# What biaxial strain in the (11-20) plane gives Sc3Al2N5 (R-3m) the volume per atom we want?

The question here is which biaxial strain in the (11-20) plane brings the volume per atom of Sc3Al2N5 (R-3m) to 10.147 Å³, within 0.020 Å³. We answer it with SevenNet-0 calculations in SevenNet. Runs are possible at -1, 0, +1 and +2 %, and at no other settings.

To begin with, a run at +1 % gives 10.374 Å³. The value so far is too high. Since stretching a crystal usually gives it more volume, the next setting to try is 0 %, which gives 10.257 Å³. A linear estimate from the last two runs points to about -0.9 %. The nearest setting we can use is -1 %, and it gives 10.140 Å³. This meets the target of 10.147 Å³ within the tolerance, so no further runs are needed. In all, the search took three runs.